Question: at which pressure does the mean nearest-neighbour distance of MgZn5O6 (R3) reach 1.954 Å, within 0.001 Å? Calculations with rigid-ion Morse in LAMMPS are used to find out. The available settings are 0, 2, 4 and 6 GPa, and no others can be run.

First run at 4 GPa: 1.946 Å.

Pressure usually brings the atoms closer together. With the value too low, that points to 2 GPa as the next setting. Result: 1.954 Å.

This meets the target of 1.954 Å. Search ends.